Using PBEsol in GPAW 26.7.0, I searched for the strain along [1-100] under uniaxial stress at which the uniaxial stress of InP (wurtzite) equals 1.4 GPa, within a tolerance of 0.1 GPa. Please keep in mind that the runs are restricted to -1.6, -0.8, +0.8 and +1.6 %.

A first run at +0.8 % gave a value of 0.7 GPa.

With the result too low, I relied on the fact that more stretching needs more tensile stress. That points towards +1.6 %, which gave 1.4 GPa. With this result the target is met within the tolerance, after two runs.